We look for the strain along [100] under uniaxial stress that brings the uniaxial stress of LaLu2YO6 (Pm) to 2.5 GPa, allowing a deviation of 0.2 GPa. The runs are revTPSS calculations carried out in VASP. Here the available settings are -2, -1, +1 and +2 %, and results exist for no others.

At -2 %, the first run gives a value of -2.4 GPa. As the value we have is too low, we use the fact that more stretching needs more tensile stress to decide where to go next. This points to -1 %, for which the calculation gives -1.7 GPa. The value moved the right way but not far enough. A run further on, at +1 %, gives 1.2 GPa. The linear estimate from the last two runs is about +1.9 %, so the next run is at the nearest available setting, +2 %. It gives 2.6 GPa. This meets the target of 2.5 GPa within the tolerance, which ends the search.